**Finding the share of Pd replaced by Bi that brings PdTe (NiAs type) to a chosen lattice parameter c**

At which share of Pd replaced by Bi does the lattice parameter c of PdTe (NiAs type) reach 5.73 Å, within 0.01 Å? Calculations with r2SCAN in the unnamed plane-wave code answer this. Only the settings 0, 4.17, 6.25 and 12.5 % are available for calculation.

The first run, at 6.25 %, gives 5.83 Å.

This exceeds the target. A second setting, 12.5 %, tells us more: it gives 5.86 Å.

Since the step worsened the result, the next run lies on the opposite side, at 4.17 %. It gives 5.79 Å.

We continue in the same direction to 0 % and obtain 5.73 Å.

The value falls inside the tolerance around the target, which ends the search after four runs.